Determination of the biaxial strain in the (001) plane at which ZnO (zinc blende) attains a specified volume per atom

At which biaxial strain in the (001) plane does the volume per atom of ZnO (zinc blende) come to 12.254 Å³, to within 0.006 Å³? This is answered here by PBE calculations using SIESTA 5.4.2. No settings other than -0.75, 0, +0.75 and +1.5 % are available for runs.

A first calculation is made at 0 %, with the result 12.298 Å³. A value that is too high has been obtained up to this point. Given that stretching a crystal usually gives it more volume, the next run is made at -0.75 %. The result is 12.251 Å³.

With this result inside the tolerance, the search is complete after two runs. The exact target, 12.254 Å³, corresponds to about -0.702 % when the runs are interpolated.